Which of 12 point defects in crystals that contain germanium had a maximum gap near the Fermi level of 0.52 eV, within 0.10 eV? We calculated one candidate after another with PBEsol in Quantum ESPRESSO. From earlier calculations, the candidates had the following values of distance to the site's neighbours:

<table>
<tr><th>candidate</th><th>crystal structure</th><th>defect</th><th>mean distance to neighbours (Å)</th></tr>
<tr><td>Si2GeO6</td><td>C2</td><td>12.5% Al</td><td>1.7460</td></tr>
<tr><td>SiGeSn2O8</td><td>Cmmm</td><td>Ga-doped, cell of 48 atoms</td><td>1.9994</td></tr>
<tr><td>K2Hg3Ge2S8</td><td>C2</td><td>12.5% Cl</td><td>2.2780</td></tr>
<tr><td>ZrGeO4</td><td>I4_1/a</td><td>10% Si</td><td>1.6713</td></tr>
<tr><td>Ge3N4</td><td>I-43d</td><td>O-doped, cell of 28 atoms</td><td>1.9328</td></tr>
<tr><td>Ti3GeO8</td><td>P2/m</td><td>12.5% H</td><td>2.0504</td></tr>
<tr><td>GeSn3O8</td><td>Pmmm</td><td>Bi-doped, cell of 24 atoms</td><td>2.1726</td></tr>
<tr><td>In2Ge2O7</td><td>C2/m</td><td>N-doped, cell of 33 atoms</td><td>1.8231</td></tr>
<tr><td>TlAgGeF6</td><td>F-43m</td><td>V-doped, cell of 36 atoms</td><td>1.8524</td></tr>
<tr><td>Si3GeO8</td><td>Cmmm</td><td>P-doped, cell of 24 atoms</td><td>2.1335</td></tr>
<tr><td>SiGeO4</td><td>Pmn2_1</td><td>12.5% N</td><td>1.8583</td></tr>
<tr><td>Sc2Ge2S5</td><td>–</td><td>20% As, sheet</td><td>2.6402</td></tr>
</table>

We relied on a trend seen earlier for point defects in crystals that contain germanium, where those with a larger distance to the site's neighbours mostly had a smaller maximum gap near the Fermi level. The search began with Ga-doped SiGeSn2O8, at 1.53 eV. The result was above the target, so Bi-doped GeSn3O8 came next, at a larger distance to the site's neighbours of 2.1726 Å. It gave 1.06 eV. From a straight line through the two latest results, the target lay near a distance to the site's neighbours of 2.3716 Å. We took K2Hg3Ge2S8 with 12.5% Cl, at 2.2780 Å, and obtained 0.86 eV. Since the result was too high, we chose Sc2Ge2S5 with 20% As, with a larger distance to the site's neighbours of 2.6402 Å. It gave 0.24 eV. The search ended without a match. Going by the results so far and the rule that guided the search, the wanted crystal should have had a distance to the site's neighbours between 2.2780 Å and 2.6402 Å, but none of the untried candidates fell in that range. The closest result was that of Sc2Ge2S5 with 20% As, at 0.24 eV.